I wanted to find which of 13 crystals that contain lithium has a band gap of 2.213 eV, within 0.300 eV, calculating the band gap for one candidate at a time with PBE in ABINIT 10.8.3.

Earlier calculations provide the formation energy for all candidates. I list them here.

```
candidate             formation energy (eV/atom)
Li4AgCl5 (I4/mmm)                        -1.5620
Li2CO3 (C2/m)                            -1.8055
Li4H3ClO3 (P2_1/m)                       -1.6259
LiAu (NiAs type)                         -0.4130
LiF (rock salt)                          -2.9399
Li2MgI4 (P-42m)                          -1.2650
LiCuH2 (P4/mmm)                          -0.0879
NaLiO (half-Heusler)                     -1.3709
Li2TaNbO6 (P4mm)                         -2.5664
LiAg2 (P-3m1)                            -0.1265
Li2ClF (P4/mmm)                          -2.2329
Li6IClO2 (P4/mmm)                        -1.6748
Li4H3IO3 (P2_1/m)                        -1.5426
```

To choose among the candidates, I rely on earlier results for crystals that contain lithium, which show that those with a higher formation energy mostly have a smaller band gap.

My first calculation was for Li2CO3. It gave 4.503 eV. The result is above the target. Next came Li2MgI4, with a higher formation energy of -1.2650 eV/atom, which gave 3.636 eV. A straight line through the last two results puts the target at a formation energy of about -0.3779 eV/atom. Of the remaining candidates, LiAu comes nearest (-0.4130 eV/atom), and it gave 0.000 eV. None of the candidates met the target of 2.213 eV. From the search rule and the results of three runs, I expect the wanted crystal to have a formation energy between -1.2650 eV/atom and -0.4130 eV/atom. No untried candidate lies in that interval. My closest result is 3.636 eV, for Li2MgI4.